Among 9 crystals that contain boron, we look for one with an elastic constant C44 of 83.62 GPa, within 7.00 GPa. The elastic constant C44 is calculated with PET-OMat-S in UPET for one candidate after another. For each candidate, the table lists the formation energy from earlier calculations.

| candidate | structure | formation energy (eV/atom) |
|---|---|---|
| Mg2WB6 | P6/mmm | -0.1793 |
| Li2YB2C | I4/mmm | -0.2086 |
| NbB2 | P6/mmm | -0.6895 |
| AlInB4N6 | P3m1 | -0.5176 |
| Al2In3BN6 | P31m | -0.3528 |
| B3PN2 | I-4m2 | -0.5349 |
| Ta5SiB2 | I4/mcm | -0.6686 |
| GaB2Sb2As | P3m1 | 0.3350 |
| Hf6Sn2B | P-62m | -0.3652 |

We let earlier results for crystals that contain boron guide the choice. In those, a higher formation energy mostly came with a lower elastic constant C44. The search opens with Ta5SiB2. Its elastic constant C44 is 192.23 GPa. The value lies above the target. Moving to a higher formation energy, we calculate Li2YB2C, whose formation energy is -0.2086 eV/atom, and get 26.07 GPa. By a straight-line estimate, we want a formation energy of about -0.3679 eV/atom. The remaining candidate closest to this is Hf6Sn2B, at -0.3652 eV/atom, and it gives 83.71 GPa. This crystal meets the requirement, which completes the search.